PBE calculations with VASP locate the pressure giving Mo (bcc) an elastic constant C11 of 476 GPa (tolerance 2 GPa). Calculations are available only at 0, 2.5, 5 and 7.5 GPa.

Starting at 0 GPa gives 460 GPa. An end setting was tried first, and its result fell below the target. Settings on one side are left, so 2.5 GPa is run next, yielding 475 GPa. The result lies within tolerance, so the search stops after two runs.